Goal: the pressure that brings the density of BaAl2SnO6 (R32) to 5.989 g/cm³, within 0.010 g/cm³. Each run is a calculation with PBE in VASP. For reference, the settings that can be run are 0, 1.5, 3, 4.5 and 6 GPa. Values in between cannot be computed directly.

First run: at 0 GPa, the value is 5.871 g/cm³. So far the result is too low. It is known that pressure raises the density. That points to 1.5 GPa as the next setting, and it gives 5.934 g/cm³. From the last two runs, a linear estimate gives 2.8 GPa. The closest setting available is 3 GPa, and it gives 5.994 g/cm³. The result is within the tolerance, so no further runs are needed. The search took three runs in total.

The table below lists all runs described above, in the order in which they were made.

| pressure (GPa) | density (g/cm³) |
|---|---|
| 0 | 5.871 |
| 1.5 | 5.934 |
| 3 | 5.994 |